The task is to find, among 13 crystals that contain indium, one with a formation energy of −0.8164 eV/atom, within 0.0900 eV/atom. Candidates are calculated one by one with PBEsol in VASP. Each candidate has a known volume per atom from earlier work. The values are these:

```
candidate             volume per atom (Å³)
Ti4AlInN2 (P-3m1)                   13.450
AlIn3Sb4 (R3m)                      33.269
Al3In2As5 (I-4m2)                   24.885
InCu3 (P-3m1)                       14.383
La2ScInO6 (P2_1/c)                  13.512
Al5InAs6 (Pm)                       23.711
InPd5 (Pmm2)                        15.519
Zr4In2FeCo2Ni (Amm2)                16.509
Zr2GaInN4 (Cmmm)                    11.813
InAu3Pd4 (P-3m1)                    18.839
Sc3Al2InN6 (C2)                     10.496
Mg2Ga3InO8 (R-3m)                   11.043
Al3In (Cu3Au type)                  18.644
```

Among crystals that contain indium, earlier results link the two properties. When the volume per atom is larger, the formation energy is mostly higher. The choice follows this. For InCu3, the first candidate, the calculation gives 0.2362 eV/atom. The last result is too high. So a crystal with a smaller volume per atom is next: Sc3Al2InN6, with 10.496 Å³. It gives −1.3754 eV/atom. Draw a straight line through the last two results. The target falls at a volume per atom of roughly 11.844 Å³. Next: Zr2GaInN4, with 11.813 Å³. It gives −0.8265 eV/atom. The result is within the tolerance. The search ends with this crystal.